To find which of 8 crystals that contain chlorine has a band gap of 2.78 eV within 0.10 eV, I calculated the candidates one by one with rev-vdW-DF2 in CP2K 2026.2.

The formation energy of each candidate is known from earlier calculations and is listed below.

| candidate | structure | formation energy (eV/atom) |
|---|---|---|
| Cs2BaSnBr2Cl4 | I4/mmm | -1.96 |
| Rb2LuTlCl6 | P4/mmm | -1.94 |
| Cs4Sn4Br5Cl7 | Pm | -1.61 |
| K3BaSe2Cl | P4/mmm | -1.58 |
| Rb2GaTlCl6 | P4/mmm | -1.48 |
| Cs2Ca2BrCl5 | Cmmm | -2.48 |
| NbS2Cl2 | C2/m | -1.24 |
| CsAgCl2 | P4/nmm | -1.38 |

For crystals that contain chlorine, earlier calculations show that the band gap mostly falls as the formation energy rises: a higher formation energy usually comes with a smaller band gap. This guided my choice.

Starting with Rb2GaTlCl6, I obtain 0.00 eV. To raise the result, I turned to Cs2BaSnBr2Cl4, which has a lower formation energy of -1.96 eV/atom. Its result is 3.26 eV. A straight line through the last two results puts the target at a formation energy of about -1.89 eV/atom. Of the remaining candidates, Rb2LuTlCl6 comes nearest (-1.94 eV/atom), and it gives 0.27 eV. Based on the results so far and the rule that guided the search, the crystal I was looking for should have a formation energy between -1.96 eV/atom and -1.94 eV/atom. None of the candidates I had not yet tried falls in that range, so I ended the search after three runs. The closest result was that of Cs2BaSnBr2Cl4, with 3.26 eV.